The aim is to find the biaxial strain in the (0001) plane that gives KPd2O3 (R-3m) an in-plane stress of 0.75 GPa, within 0.20 GPa. This is worked out with a series of calculations using PBE in GPAW 26.7.0. The possible settings are -1, -0.5, +0.5 and +1 %. Runs at other values are not an option.

The search opens at -1 %, with a result of -1.61 GPa. The value so far is too low. Since more stretching needs more tensile stress, the next setting to try is +0.5 %, which gives 0.78 GPa.

With this result inside the tolerance, the search is complete after two runs. To hit 0.75 GPa exactly, interpolation between the runs points to roughly +0.481 %.